**A search among crystals that contain nitrogen for a given refractive index**

To find a crystal among 9 crystals that contain nitrogen whose refractive index equals 2.254 within 0.020, we calculated the refractive index candidate by candidate using r2SCAN+D3(BJ) in the unnamed code. All calculations were performed on structures that had previously been relaxed with r2SCAN. Values of the band gap for all candidates are available from earlier calculations and are listed below.

```
candidate        band gap (eV)
Ti3GeN4O2 (P1)            2.65
SiGeN2O (P2_1)            4.47
Ge2N2O (Cmc2_1)           3.39
Si2N2O (Cmc2_1)           5.61
Ti2N2O (Cmc2_1)           2.44
Si3GeN4O2 (P1)            4.89
Si3N4 (P6_3/m)            4.99
SiGe3N4O2 (P1)            3.91
InAlN2 (Cm)               1.62
```

Since earlier results for crystals that contain nitrogen show that a lower refractive index is mostly found where the band gap is larger, the search was directed accordingly. The search started with Ge2N2O, whose refractive index comes out as 1.958. The value falls short of the target, and we therefore selected Ti2N2O, whose band gap of 2.44 eV is smaller. Its calculation gives 2.349. A straight line through the last two results puts the target at a band gap of about 2.67 eV. Of those left, Ti3GeN4O2 comes nearest (2.65 eV), and it gives 2.253. This crystal is therefore the one sought, and the search ended after three runs.